Search over strain along [100] under uniaxial stress for a target density of TaWSe3S (Pm)

Which strain along [100] under uniaxial stress gives TaWSe3S (Pm) a density of 8.466 g/cm³, within 0.010 g/cm³? Runs with r2SCAN+D3(BJ) in VASP settle it. Runs can be done only at -1.5, 0, +1.5 and +3 %.

A first calculation at -1.5 % yields 8.538 g/cm³. So far the result is too high, and stretching a crystal usually lowers its density. The search therefore moves to +1.5 % and obtains 8.380 g/cm³. A linear estimate based on the last two runs gives about -0.1 %. The closest setting available is 0 %, with 8.461 g/cm³. That meets the target 8.466 g/cm³ within the tolerance. Search complete after three runs.